# Finding the right strain along [001] under uniaxial stress for the band gap of SiGeO4 (I4_1md)

You wanted to know what strain along [001] under uniaxial stress brings the band gap of SiGeO4 (I4_1md) to 3.131 eV, give or take 0.020 eV. I ran PBEsol calculations in the unnamed code to find out. The set-up only allows runs at -2, -1, 0, +1 and +2 %, so I can't check any intermediate values.

At 0 %, the starting point, the result was 3.016 eV. This falls short of the target. With only one point it is unclear in which direction to move, so the next run was at -2 %, which gave 3.244 eV. Drawing a straight line through the last two results gives about -1.0 % for the target. The closest setting I could use was -1 %, and there the result was 3.129 eV. That falls within the tolerance, so no further runs were needed.